Among 13 crystals that contain palladium, which one has a volume per atom of 19.48 Å³, within 0.30 Å³? r2SCAN calculations in the unnamed code are run for one candidate at a time. Known mean atomic mass for each candidate:

```
candidate            mean atomic mass (u)
PdIr3Si3Ge (Pm)                     105.0
MnPdO2 (R-3m)                        48.3
Cu2Au4Pd3Sn3 (P3m1)                 132.5
Au2Pd (I4/mmm)                      166.8
BaSrZrPdO6 (F-43m)                   51.9
SrPdGe3 (I4mm)                       82.4
PdRu3 (Cu3Au type)                  102.4
Ni3PdSi3Ge (Pm)                      54.9
K4PdPt (R-3m)                        76.3
Cu4Pd (I4/m)                         72.1
TiPdSi2 (Pmc2_1)                     52.6
Pd4W (I4/m)                         121.9
Ti4PdPt3Si8 (Pm)                     69.2
```

Earlier results for crystals that contain palladium show that a higher mean atomic mass mostly goes with a larger volume per atom. This guides the choice.

1. First candidate: Cu4Pd, with 12.20 Å³.
2. Too low, so the search moves to a higher mean atomic mass. PdIr3Si3Ge has 105.0 u and gives 14.70 Å³.
3. Too low. Next is a crystal with a higher mean atomic mass, Cu2Au4Pd3Sn3 at 132.5 u. Result: 19.49 Å³.

This is the one that was looked for, with the target of 19.48 Å³ met.